Among 12 crystals that contain molybdenum, one with a formation energy of −2.50 eV/atom within 0.10 eV/atom is sought. Candidates are calculated one after another using PBEsol in VASP.

The table below lists the candidates together with their known mean atomic mass.

| candidate | structure | mean atomic mass (u) |
|---|---|---|
| MoTeO6 | P4mm | 39.94 |
| ZrMoO5 | I4mm | 38.17 |
| ZrHfWMoO8 | P2 | 56.46 |
| Mo2C | Pbcn | 67.97 |
| MoSiAs | P4/nmm | 66.32 |
| CeMoSi | P4/nmm | 88.05 |
| CoPtMo2 | P3m1 | 111.48 |
| Ag3Mo5 | C2/m | 100.42 |
| HfTi2MoO8 | C222 | 41.51 |
| ZrMoO4 | P2_1 | 41.86 |
| Mo2Si3Ge | Aem2 | 58.13 |
| TiVMoN3 | P3m1 | 39.46 |

Among crystals that contain molybdenum, a higher mean atomic mass has in earlier results mostly gone together with a higher formation energy, and the selection follows this relation.

Calculated first, CeMoSi has a formation energy of −0.37 eV/atom.

This is too high, so a crystal with a lower mean atomic mass is taken next: ZrMoO4, whose mean atomic mass is 41.86 u. It gives −2.63 eV/atom.

Since the result is too low, Mo2Si3Ge is chosen next for its higher mean atomic mass (58.13 u). Its calculation yields −0.49 eV/atom.

The value lies above the target. The search therefore moves to ZrHfWMoO8, with a lower mean atomic mass of 56.46 u, and obtains −2.59 eV/atom.

This crystal thus meets the target of −2.50 eV/atom within the tolerance and ends the search after four runs.